I wanted to find the biaxial strain in the (001) plane at which Ti2SiGeO8 (Immm) had a mean nearest-neighbour distance of 1.8521 Å, to within 0.0010 Å, and ran PET-MAD-S 1.6 calculations in UPET to find it. I was limited to runs at 0, +0.5, +1 and +1.5 %, so no intermediate settings were tried.

At 0 %, the first result was 1.8376 Å. Since stretching a crystal usually moves its atoms apart and the current value was too low, the next run went to +0.5 %. That run gave 1.8448 Å. The last two runs, joined by a straight line, pointed to about +1.01 %. The closest setting I could use was +1 %, and it gave 1.8519 Å. That matched the target of 1.8521 Å within the tolerance, so I stopped.

Here are all the runs described above, in the order I ran them:

| strain (%) | mean nearest-neighbour distance (Å) |
|---|---|
| 0 | 1.8376 |
| 0.5 | 1.8448 |
| 1 | 1.8519 |